One at a time, 11 crystals of space group I-42m are calculated with r2SCAN in GPAW until one gives a maximum atomic spin moment of 3.2 μB within 0.1 μB.

The table below lists the mean nearest-neighbour distance of each candidate, known from earlier calculations.

```json
[
  {"candidate": "Cu2SiO4", "mean nearest-neighbour distance (Å)": 1.7334},
  {"candidate": "CoCu2SnSe4", "mean nearest-neighbour distance (Å)": 2.4313},
  {"candidate": "FeCu2SnS4", "mean nearest-neighbour distance (Å)": 2.3236},
  {"candidate": "SrCaRu2O6", "mean nearest-neighbour distance (Å)": 2.0790},
  {"candidate": "CoCu2GeTe4", "mean nearest-neighbour distance (Å)": 2.5632},
  {"candidate": "CaRu2PbO6", "mean nearest-neighbour distance (Å)": 2.0855},
  {"candidate": "CoCu2SiS4", "mean nearest-neighbour distance (Å)": 2.2086},
  {"candidate": "CoCu2PbSe4", "mean nearest-neighbour distance (Å)": 2.4330},
  {"candidate": "MnCu2SnSe4", "mean nearest-neighbour distance (Å)": 2.4568},
  {"candidate": "MnCu2SnTe4", "mean nearest-neighbour distance (Å)": 2.6262},
  {"candidate": "BaCaRu2O6", "mean nearest-neighbour distance (Å)": 2.1104}
]
```

The choice of candidates relies on a trend from earlier results for crystals of space group I-42m: a larger mean nearest-neighbour distance mostly goes with a larger maximum atomic spin moment. Starting with MnCu2SnSe4 yields 4.2 μB. Next is CoCu2SiS4, whose mean nearest-neighbour distance of 2.2086 Å is smaller. Its result is 2.3 μB. Next comes FeCu2SnS4, whose mean nearest-neighbour distance of 2.3236 Å is closest to the linear estimate of 2.3262 Å. Its result is 3.2 μB. With this, the crystal sought is found after three runs.